# Search over biaxial strain in the (110) plane for a target minimum direct gap of Be2C (antifluorite)

This search looks for the biaxial strain in the (110) plane that gives Be2C (antifluorite) a minimum direct gap of 4.56 eV, within 0.03 eV. All runs use r2SCAN in Quantum ESPRESSO. Relaxation of the structures preceded these runs and used PBEsol. The available settings are 0, +0.8, +1.6 and +2.4 %. No others can be run.

The first run is at +1.6 %. It gives 4.19 eV. The value lies below the target. A second run at +0.8 % should show the direction. It gives 4.38 eV. The last two points on a straight line give about +0.04 % for the target. The run goes to 0 %, the nearest option, and gives 4.57 eV. This is close enough. The search is complete after three runs.

All runs are listed below in the order they were made.

| strain (%) | minimum direct gap (eV) |
|---|---|
| 1.6 | 4.19 |
| 0.8 | 4.38 |
| 0 | 4.57 |